We want to find the share of P replaced by As at which LiMgP (half-Heusler) has a mean nearest-neighbour distance of 2.6251 Å, allowing a tolerance of 0.0050 Å. The calculations use MACE-MPA-0 in MACE. Only the settings 0, 25, 50, 75 and 100 % were available for the runs.

We begin at 75 %, which yields 2.6450 Å. This is too high, and a single run does not show which way to go. A second run at 25 % gives 2.6071 Å.

A straight line through the last two runs reaches the target at about 49 %. The nearest available setting is 50 %, which gives 2.6241 Å. That meets the target: at 50 %, the value is 2.6241 Å.